The question was which of 13 crystals that contain oxygen has a band gap of 4.867 eV, to within 0.200 eV. I calculated the band gap for one candidate at a time with r2SCAN+D3(BJ) in VASP.

The candidates' mean nearest-neighbour distances, from calculations done earlier, are set out in this table:

```
candidate,structure,mean nearest-neighbour distance (Å)
VClO,Pmmn,2.10
Si2GeO6,C222,1.62
MgTiO3,P4mm,1.88
LaCuSeO,P4/nmm,2.43
H2SO3,P1,1.16
ZnCd2SnO4,Pm,2.05
SnO2,P6_3mc,2.09
CO2,Pnma,1.17
Mg3Cu2Cl2O4,I4/mmm,2.13
MnH4SCl2O,C2,1.52
Mg3H4O5,P-3m1,1.33
TiClO,Pmmn,2.14
MgGeO3,R-3,1.89
```

Among crystals that contain oxygen, a larger mean nearest-neighbour distance usually goes with a smaller band gap, at least in earlier results. That steered which candidates I picked.

The search began with VClO, giving 0.175 eV. Too low, so I moved to a crystal with a smaller mean nearest-neighbour distance, namely Mg3H4O5 (1.33 Å), which gave 4.906 eV. This crystal fits the target, so no further candidates needed checking.